**The maximum zone-centre phonon frequency without LO shift of crystals that contain nickel and the search for a given value**

Using PBE in the unnamed plane-wave code, I calculated the maximum zone-centre phonon frequency without LO shift for one candidate at a time, to find which of 11 crystals that contain nickel reaches 414.46 cm⁻¹ within 9.00 cm⁻¹. For each candidate, the volume per atom has been calculated previously and is given in the following table.

```json
[
  {"candidate": "Al3Ga3Ni2Pt2", "structure": "Pm", "volume per atom (Å³)": 15.3},
  {"candidate": "Ni6MoSi6", "structure": "P6/mmm", "volume per atom (Å³)": 11.9},
  {"candidate": "NiSe", "structure": "NiAs type", "volume per atom (Å³)": 15.5},
  {"candidate": "NiRu5", "structure": "Pmn2_1", "volume per atom (Å³)": 13.4},
  {"candidate": "Ti2GaNi2P", "structure": "R3m", "volume per atom (Å³)": 14.6},
  {"candidate": "RbNiCl3", "structure": "P6_3/mmc", "volume per atom (Å³)": 26.2},
  {"candidate": "Al5CoNi4", "structure": "P4/m", "volume per atom (Å³)": 12.0},
  {"candidate": "Cd3Ni3Au2", "structure": "Pmmm", "volume per atom (Å³)": 16.0},
  {"candidate": "NiSb", "structure": "NiAs type", "volume per atom (Å³)": 17.7},
  {"candidate": "Mn7FeNi8", "structure": "Fmmm", "volume per atom (Å³)": 12.3},
  {"candidate": "In4Ni", "structure": "I4/mmm", "volume per atom (Å³)": 22.5}
]
```

The search was guided by a trend seen in earlier results for crystals that contain nickel, namely that a larger volume per atom mostly comes with a lower maximum zone-centre phonon frequency without LO shift.

The first calculation, for NiSe, gave 211.34 cm⁻¹. As the value was too low, I moved to Ni6MoSi6, whose volume per atom of 11.9 Å³ is smaller. It gave 458.92 cm⁻¹. The last two results, taken on a straight line, point to a volume per atom of about 12.5 Å³. With 12.3 Å³, Mn7FeNi8 comes nearest of the remaining candidates, and its result was 277.12 cm⁻¹. That is too low, so I took a crystal with a smaller volume per atom next: Al5CoNi4, with a volume per atom of 12.0 Å³. It gave 351.73 cm⁻¹. I regret that the search ended without finding a crystal that meets the requirement. By the rule that guided it and by the results obtained, the volume per atom of the wanted crystal should fall between 11.9 Å³ and 12.0 Å³. No untried candidate lies in that interval. Of all the crystals computed, Ni6MoSi6 came closest, with 458.92 cm⁻¹.